Which of 9 films with (10-10) faces that contain oxygen has a minimum direct gap of 3.920 eV, within 0.100 eV? To answer this, the minimum direct gap is calculated for one candidate at a time with PBEsol in GPAW.

Previous calculations give the mean nearest-neighbour distance for each of the candidates. These values are set out in the table that follows.

```
candidate       crystal structure                    film  mean nearest-neighbour distance (Å)
Zn3Se2O(10-10)                  –  10 Å, O at the surface                               2.1884
Mg2ZnO3(10-10)              P-3m1                   5.2 Å                               1.9697
HfSiO4(10-10)              P6_3mc                   5.1 Å                               1.7019
Zn3S2O(10-10)                   –  10 Å, O at the surface                               2.1096
Zn2TeO(10-10)                   –   7 Å, O at the surface                               2.1355
ZnO(10-10)               wurtzite                   8.4 Å                               1.9001
SiO2(10-10)                P3_121                  10.0 Å                               1.6096
SnO2(10-10)                P3_121                   7.6 Å                               1.9648
BaSr2O3(10-10)              P-3m1                   6.4 Å                               2.3285
```

The choice is guided by earlier results for films with (10-10) faces that contain oxygen: within that group, those with a larger mean nearest-neighbour distance mostly show a smaller minimum direct gap.

First, Zn3S2O(10-10) is calculated, giving a minimum direct gap of 1.666 eV. Too low, so the search moves to a smaller mean nearest-neighbour distance. SiO2(10-10), at 1.6096 Å, yields 3.880 eV. Being within the tolerance, this crystal satisfies the search, and no further candidates are examined.